Matching the bulk modulus to a target across crystals of space group P2_1/m

Which of 10 crystals of space group P2_1/m has a bulk modulus of 30.98 GPa, within 7.00 GPa? The bulk modulus is calculated with MACE-MPA-0 in MACE 0.3.16, one candidate at a time.

The volume per atom of each candidate is known from earlier calculations:

```
candidate   volume per atom (Å³)
Ta2NiPtSi2                  14.3
BeAl2O4                     10.6
Zr2NiPtSi2                  15.9
HfTiSiGe                    16.6
SiSn2Pb                     33.0
CoNi3Si2                    10.8
Cu2AgSn                     16.1
Zr2HfN3                     12.0
TiTaSi2                     15.0
FeCo2Pd                     12.5
```

Among crystals of space group P2_1/m, a larger volume per atom has mostly gone with a lower bulk modulus in earlier results, and the search uses this.

We start with BeAl2O4 and obtain 156.87 GPa. Since that is too high, HfTiSiGe, with a larger volume per atom of 16.6 Å³, is next. Result: 148.33 GPa. Too high, so next comes a crystal with a larger volume per atom: SiSn2Pb, at 33.0 Å³. It gives 34.61 GPa. This is the crystal that was looked for. Total: three runs.